Search for the strain along [11-20] under uniaxial stress that gives Ge2As2Te5 (P-3m1) a target mean nearest-neighbour distance

At which strain along [11-20] under uniaxial stress does Ge2As2Te5 (P-3m1) have a mean nearest-neighbour distance of 2.8858 Å? A deviation of up to 0.0010 Å is accepted. The search uses r2SCAN+rVV10 calculations run in the unnamed plane-wave code. Runs are possible only at the following settings: -2.25, -1.5, -0.75 and 0 %.

The first run is made at -0.75 %. It gives 2.8788 Å. The last result was too low. It follows from physics that stretching a crystal usually moves its atoms apart. The search accordingly proceeds to 0 %. The run gives 2.8861 Å.

This matches the target of 2.8858 Å closely enough. The search ends. An exact 2.8858 Å would follow at roughly -0.031 %, by interpolation between runs.